Using UPET 0.3.1 with PET-OMat-S, we looked for the biaxial strain in the (0001) plane at which NbMnSi (P-62m) attains an in-plane stress of 3.695 GPa, accepting results within 0.700 GPa. Runs are available at -3, -1.5, +1.5 and +3 % and at no other settings.

Our first calculation was done at -3 %. It yields -6.195 GPa. The value so far is too low. Since more stretching needs more tensile stress, the next run moved to -1.5 %, which gave -2.250 GPa. A straight line through the last two runs reaches the target at about +0.8 %. The nearest available setting is +1.5 %, which gives 3.394 GPa. The result falls within the tolerance, so this setting is the one we keep.